Finding the share of N replaced by C at which BN (P-6m2) reaches a target lattice parameter c

The question is at which share of N replaced by C the lattice parameter c of BN (P-6m2) reaches 6.4490 Å, within 0.0006 Å. This can be answered with calculations using r2SCAN+rVV10 in VASP. Runs can be set up at 0, 4.17, 7.14 and 12.5 %, but not at any setting other than these.

I started at 7.14 %, which gives 6.4396 Å. That is too low, and from one run alone it is not clear which way to go, so a second run is made at 4.17 %. It gives 6.4443 Å. A straight line through the last two runs reaches the target at about 1.2 %. The nearest available setting is 0 %, which gives 6.4494 Å. That falls within the tolerance around the target, which ends the search.